The aim is to find the share of Sn replaced by Ge at which the formation energy of MgSn3O4 (Amm2) reaches −1.6005 eV/atom, within 0.0100 eV/atom. Calculations with rVV10 in the unnamed code are used. Results can be obtained for 0, 33.3, 66.7 and 100 %, but not for intermediate or other settings.

We start at 100 % and obtain −1.5400 eV/atom. With the value of the first run too high at the extreme setting, the search can proceed in one direction only. It continues with 66.7 %, giving −1.5674 eV/atom. Fitting a straight line to the last two runs puts the target near 26 %. At 33.3 %, the nearest available setting, the result is −1.6262 eV/atom. Settings 33.3 % and 66.7 % are neighbours, and their results lie on either side of the target, −1.6005 eV/atom. Neither is within tolerance, so no setting qualifies. The closest result is −1.6262 eV/atom, for 33.3 %, and a straight line between the two reaches the target at about 48 %.